Screening crystals of space group P-4m2 that contain germanium for a target maximum zone-centre phonon frequency without LO shift

We search 9 crystals of space group P-4m2 that contain germanium for one with a maximum zone-centre phonon frequency without LO shift of 496.89 cm⁻¹ (to within 10.00 cm⁻¹), calculating candidates one by one with PET-OMAD-S in UPET 0.3.1. We start from the mean nearest-neighbour distance of the candidates, as found in earlier calculations.

```
candidate     mean nearest-neighbour distance (Å)
SiGe2Pb                                     2.508
Cs2Ge2Br3Cl3                                2.872
Si7Ge                                       2.359
GePb4C3                                     2.355
TaSiGe2                                     2.428
HfSi5Ge6                                    2.416
GeSn3                                       2.710
TaGe2Pb                                     2.581
SiGe3                                       2.416
```

In earlier results for crystals of space group P-4m2 that contain germanium, candidates with a larger mean nearest-neighbour distance were mostly those with a lower maximum zone-centre phonon frequency without LO shift. This informs which one we try next.

1. The first candidate is SiGe2Pb, with a maximum zone-centre phonon frequency without LO shift of 345.76 cm⁻¹.
2. The value is too low, and GePb4C3, having a smaller mean nearest-neighbour distance of 2.355 Å, is therefore examined. It gives 489.43 cm⁻¹.

With this result the crystal meets the target of 496.89 cm⁻¹, and we stop after two runs.